The problem is to find which of 12 crystals of the CsCl type has an effective hole mass of 0.28 mₑ, within 0.03 mₑ. The effective hole mass is calculated with r2SCAN in VASP, for one candidate at a time. For each candidate, the minimum direct gap has already been calculated. The table gives these values.

```
candidate  minimum direct gap (eV)
CsI                           4.58
TlI                           2.48
InI                           1.53
RbI                           4.38
SrSe                          1.85
TlCl                          2.51
BaSe                          1.84
CsAu                          1.88
KI                            4.41
TlF                           2.20
SrO                           3.31
CaSe                          1.25
```

Among crystals of the CsCl type, a larger minimum direct gap has mostly gone together with a larger effective hole mass in earlier results. We use this tendency to choose among the candidates.

We begin with CsI, for which the calculation gives 1.01 mₑ. The value lies above the target, which points to a crystal with a smaller minimum direct gap. For InI, with 1.53 eV, the result is 0.28 mₑ. This meets the requirement, and the search is complete after two runs.